The aim is to find, among 11 crystals that contain yttrium, a crystal whose formation energy is −3.063 eV/atom to within 0.100 eV/atom. Candidates are calculated one after another using PBEsol in the unnamed code. For each candidate, the volume per atom has already been calculated. These values are as follows.

```
candidate,volume per atom (Å³)
YAl4 (Imma),18.62
Y4ScAs5 (I4/m),22.98
Y2O3 (C2/m),13.48
Y2AgAuO4 (P-6m2),16.16
Y2Al3SiSn (Cm),20.42
YScGa2O6 (R3),11.20
YCuO2 (P6_3/mmc),15.05
YIr5 (P6/mmm),16.94
Y3HfN4 (Cmmm),13.39
Y2AlGaO6 (R3),10.59
Y2Se3 (Immm),28.25
```

The selection is guided by a trend seen in earlier results for crystals that contain yttrium: those with a larger volume per atom tend to have a higher formation energy.

For the first candidate, YIr5, the formation energy comes out as −0.217 eV/atom.

The value lies above the target. Moving to a smaller volume per atom, the next choice is Y2AlGaO6 (volume per atom: 10.59 Å³), with the result −3.072 eV/atom.

With this result inside the tolerance, the crystal is identified and the search stops.